Finding the thickness of a film with (100) faces that gives BeCdSn2P4 (I-4) a wanted minimum direct gap

We want the minimum direct gap of BeCdSn2P4 (I-4) to come to 1.60 eV, within 0.02 eV, by changing the thickness of a film with (100) faces. Calculations with HSE06@PBE in GPAW show when it does. Before these calculations, the structures had been relaxed with a different method, r2SCAN. The choice is limited to 5.7, 8.5, 11.3 and 14.2 Å, the only settings at which runs can be made.

We start at 8.5 Å and get 1.54 eV. This is below the target, but one point does not give a direction. A second run at 14.2 Å gives 0.72 eV. Since the result got worse, the next run goes the other way, to 5.7 Å, which gives 1.60 eV. This meets the target within the tolerance, and the search ends.